Adjusting the Fermi velocity of TiAlCoIr (Pmmm) by biaxial strain in the (010) plane

The aim is to find the biaxial strain in the (010) plane at which the Fermi velocity of TiAlCoIr (Pmmm) reaches 3.73 ×10⁵ m/s, within 0.03 ×10⁵ m/s. This is determined by calculations with PBE in VASP 6.6.1. The set of admissible settings is restricted to -2, -1, 0, +1 and +2 %.

The search begins at 0 %, where the result is 3.58 ×10⁵ m/s. The value falls short of the target, but one run alone does not indicate the direction of change. A second calculation at -1 % gives 3.40 ×10⁵ m/s. On a linear estimate from the last two runs, the target lies near +0.8 %. The closest setting available is +1 %, and the result there is 3.75 ×10⁵ m/s. The deviation from 3.73 ×10⁵ m/s is within the tolerance. The search is therefore complete after three runs.

A complete record of the runs described above, in the order of execution, is given below.

```
strain (%)  mean Fermi velocity (×10⁵ m/s)
0                                     3.58
-1                                    3.40
1                                     3.75
```